On the band gap of crystals that contain phosphorus and the search for a target value

The aim is to find, among 12 crystals that contain phosphorus, a crystal whose band gap equals 0.8 eV to within 0.1 eV. Candidates are evaluated successively by LAK calculations with VASP. Prior to these calculations, all structures had been relaxed using PBE. The mean atomic mass of each candidate, already known, is listed below.

| candidate | mean atomic mass (u) |
|---|---|
| WP (I4_1md) | 107.41 |
| InAgPCl (P3m1) | 72.28 |
| Li2Zn2AsP (R3m) | 41.76 |
| NaVP2S7 (C2) | 32.75 |
| TaP (I4_1md) | 105.96 |
| Al2AsP (P3m1) | 39.96 |
| Al5P4N (R3m) | 27.28 |
| Al3Ga2As3P2 (Cm) | 50.71 |
| TaNbP2 (P3m1) | 83.95 |
| NaCrP2S7 (C2) | 32.85 |
| Mg2Ge2As3P (C2) | 56.20 |
| MgGeAsP (I2_12_12_1) | 50.71 |

For crystals that contain phosphorus, prior data suggest that the mean atomic mass and the band gap move in opposite directions: a higher mean atomic mass mostly coincides with a smaller band gap. This relation is used to guide the search. The initial candidate, Mg2Ge2As3P, returns a band gap of 1.6 eV. The result being too high, the search proceeds to InAgPCl, whose mean atomic mass of 72.28 u is higher. It returns 1.5 eV. With the result too high, TaNbP2 is selected for its higher mean atomic mass (83.95 u). Its calculated value is 0.0 eV. The search thus closes without a result. Within the framework of the guiding rule, the results indicate that the wanted crystal should have a mean atomic mass from 72.28 u to 83.95 u, a range that contains none of the untried candidates. The closest result, obtained for InAgPCl, was 1.5 eV.